Calculations with PBE in the unnamed plane-wave code tell us at which uniaxial strain along z the pressure of Ti (hcp) equals 1.2 GPa within 0.1 GPa. Only the settings -1.63, -1.03, +0.44 and +0.63 % are available for a run, and the search stays within them.

A first run at +0.44 % returns −0.5 GPa.

At this point the value is too low. The next run uses −1.03 %, because stretching a crystal lowers the pressure in it, and it gives 1.2 GPa.

The result falls within the tolerance, which completes the search.